Target for HfN (rock salt): an elastic constant C11 of 774.20 GPa, within 6.00 GPa. I vary the pressure and calculate each setting with PBEsol in VASP. I can only run the calculations at 0, 3, 6 and 12 GPa.

Starting point: 0 GPa, giving 656.11 GPa. Result of the first run too low, and that run used the extreme setting at its end of the range. So I can only move one way. 6 GPa gives 717.37 GPa. The linear estimate from the last two runs is about 11.6 GPa. Nearest setting available: 12 GPa. Result: 777.30 GPa. Done: 12 GPa gives 777.30 GPa, close enough to 774.20 GPa. Total: three runs.